### Which of the crystals of three elements reaches a target maximum zone-centre phonon frequency without LO shift

We search 15 crystals of three elements for one with a maximum zone-centre phonon frequency without LO shift of 329 cm⁻¹ within 20 cm⁻¹, calculating the maximum zone-centre phonon frequency without LO shift with PET-OMat-S in UPET 0.3.1 for one candidate at a time.

Earlier calculations provide the volume per atom for every candidate, as the following table shows.

| candidate | volume per atom (Å³) |
|---|---|
| YMnAl (P4/nmm) | 20.45 |
| Nb5C2N3 (R-3m) | 11.24 |
| BaCuGe3 (I4mm) | 21.84 |
| Y2MgTe4 (P-6m2) | 40.84 |
| ScBiO3 (R3c) | 14.06 |
| YAl4N5 (R-3m) | 9.64 |
| ErPt4Re (F-43m) | 17.58 |
| CsYMg8 (C2/m) | 29.99 |
| Li2AlAg (F-43m) | 15.68 |
| Ta3VP4 (Pmm2) | 15.34 |
| CdCu3O4 (P3m1) | 12.81 |
| Co3IrSi8 (C2/m) | 13.62 |
| Ge3Se2S (Immm) | 21.89 |
| ZrWS8 (P422) | 19.03 |
| MgAuPd2 (P4_2/mmc) | 16.32 |

In earlier results for crystals of three elements, the maximum zone-centre phonon frequency without LO shift is mostly lower where the volume per atom is larger. This guides which candidate we examine next. The search begins with ScBiO3, which yields 628 cm⁻¹. To bring the value down, we select Ge3Se2S, whose volume per atom of 21.89 Å³ is larger, and obtain 171 cm⁻¹. The straight line through the last two results meets the target at a volume per atom of about 19.18 Å³, so ZrWS8, with 19.03 Å³, comes next. It gives 398 cm⁻¹. A linear estimate from the last two points suggests a volume per atom near 19.90 Å³. The closest remaining candidate is YMnAl, at 20.45 Å³, giving 324 cm⁻¹. The result identifies this crystal as the one sought.